The aim is to identify, among 8 crystals of space group P-62m that contain silicon, a crystal with a density of states near the Fermi level within 0.020 states/eV per atom of 0.615 states/eV per atom. The density of states near the Fermi level is obtained with PBEsol in the unnamed code for a single candidate at a time.

Previous calculations have established the volume per atom of all candidates. The values are collected in the table that follows.

| candidate | volume per atom (Å³) |
|---|---|
| Pt6SiGe2 | 14.897 |
| Ti6SiGe2 | 15.690 |
| Pd6SiGe2 | 14.411 |
| Mo2Si | 14.339 |
| Zr2Si | 19.267 |
| Ti2Si | 15.328 |
| Ni6SiGe2 | 11.294 |
| Sc2Si | 19.575 |

For crystals of space group P-62m that contain silicon, previous results indicate that the density of states near the Fermi level is mostly higher where the volume per atom is larger. The choice of the next candidate is based on this trend. The first candidate is Ni6SiGe2, for which the density of states near the Fermi level comes out as 0.319 states/eV per atom. Being too low, this result points to a crystal with a larger volume per atom. The choice falls on Mo2Si (14.339 Å³), which yields 0.603 states/eV per atom. This value agrees with the target of 0.615 states/eV per atom within the tolerance, so this crystal is the one sought.